Finding a crystal with a given electron affinity among single layers

The target is an electron affinity of 4.233 eV, with a tolerance of 0.090 eV, and the candidates are 12 single layers. Their electron affinity is calculated one by one with MS2 in GPAW. For each candidate, the band gap is already known from earlier calculations. These values are listed below.

\begin{tabular}{lr}
\hline
candidate & band gap (eV) \\
\hline
InS & 2.31 \\
HfSeS & 1.02 \\
ZrS2 & 1.54 \\
PbS & 1.80 \\
WMoS4 & 1.77 \\
GaGeTe & 1.32 \\
PtS2 & 2.12 \\
Sc2Te2Se & 0.96 \\
SnO & 3.20 \\
GeI2 & 2.34 \\
PtTe2 & 0.72 \\
GaSe & 2.51 \\
\hline
\end{tabular}

Earlier results for single layers indicate that a larger band gap mostly goes together with a smaller electron affinity. The choice of candidates was based on this.

The first calculation is made for GeI2 and gives 3.652 eV. Since the result lies below the target, the next candidate should have a smaller band gap. This is WMoS4, with 1.77 eV, and its calculation gives 4.228 eV. This value meets the target within the tolerance, so this crystal is the one being looked for.